Target: a volume per atom of 12.56 Å³ (tolerance 0.01 Å³) for MnFeCo2Ni2Pt2 (P4/mmm), adjusted through the biaxial strain in the (001) plane. Method: PET-OMat-S, UPET. Calculations are available only at -1.2, 0, +1.2 and +2.4 %.

The first run, at 0 %, gives 12.49 Å³. It is known that stretching a crystal usually gives it more volume. As the value so far is too low, the next run used +1.2 % and yielded 12.56 Å³. This value lies within the tolerance of the target, and the search stops here.